Which of the crystals that contain tungsten has the minimum direct gap we want

Out of 14 crystals that contain tungsten, which one has a minimum direct gap of 1.564 eV, within 0.030 eV? We calculate minimum direct gap one candidate at a time with r2SCAN in the unnamed plane-wave code. Before any of this, the crystal structures were relaxed using PBE+D3(BJ). We start from the mean atomic mass of each candidate, which is already known:

| candidate | mean atomic mass (u) |
|---|---|
| WMoS4 (P-6m2) | 68 |
| WMoSe2S2 (P3m1) | 84 |
| WMoSe4 (P-6m2) | 99 |
| W2TeSe3 (P3m1) | 122 |
| W4SeS7 (R3m) | 87 |
| W2SeS3 (P3m1) | 90 |
| WSeS (P-6m2) | 98 |
| WS2 (P6_3/mmc) | 83 |
| W2Se3S (P3m1) | 106 |
| W3MoSe8 (P-6m2) | 107 |
| WMoTe4 (Cm) | 132 |
| WMoS4 (C2/m) | 68 |
| W2Se3S (P-3m1) | 106 |
| W4Se7S (Pm) | 110 |

So to pick the next candidate, we lean on what earlier results show for crystals that contain tungsten: those with a higher mean atomic mass mostly have a smaller minimum direct gap. The first candidate is W4SeS7, which gives 1.763 eV. Since the result is above the target, we pick WMoSe4 with its higher mean atomic mass of 99 u. That gives 1.431 eV. This is too low. A crystal with a lower mean atomic mass is next. This is W2SeS3, with a mean atomic mass of 90 u. It gives 1.554 eV. So the search stops here: this crystal is the one, found after three runs.